# Screening crystals of space group P3_221 for a given mean nearest-neighbour distance

Question: which of 10 crystals of space group P3_221 has a mean nearest-neighbour distance of 2.9528 Å, within 0.0400 Å? The mean nearest-neighbour distance is calculated with PBE+D3(BJ) in CP2K 2026.2, one candidate at a time. Known mean atomic mass for each candidate:

```
candidate  mean atomic mass (u)
GeSe2                        77
GeO2                         35
SiO2                         20
AlAsO4                       28
GeTe2                       109
Te                          128
AlSbO4                       35
AlPO4                        20
GeS2                         46
Se                           79
```

In earlier data on crystals of space group P3_221, candidates whose mean atomic mass is higher mostly also have a mean nearest-neighbour distance that is larger. The next pick relies on this.

1. Starting with GeSe2 gives a mean nearest-neighbour distance of 2.4055 Å.
2. Below the target. A higher mean atomic mass is needed, so Te comes next, with 128 u. Its result is 2.9354 Å.

That matches 2.9528 Å. Search done after two runs.